Finding the strain along [100] under uniaxial stress that gives RbLiSe (P4/nmm) a chosen maximum zone-centre phonon frequency without LO shift

In this search, the setting that changes is the strain along [100] under uniaxial stress, and the goal is a maximum zone-centre phonon frequency without LO shift of 358.69 cm⁻¹ for RbLiSe (P4/nmm), within 0.60 cm⁻¹. All runs use PET-OMat-S+D3(BJ) in UPET 0.3.1. The calculations can only be carried out at a fixed set of settings, namely -2.4, -1.2, 0, +1.2 and +2.4 %.

At -1.2 %, the starting point, the result is 361.90 cm⁻¹.

Since the result lies above the target and one run says nothing about the trend, a second run follows at -2.4 %. The result is 365.77 cm⁻¹.

The last two points, joined by a straight line, suggest about -0.2 %. So the next run is at 0 %, the nearest setting, with a result of 358.38 cm⁻¹.

This is close enough to the target of 358.69 cm⁻¹, so the search stops after three runs.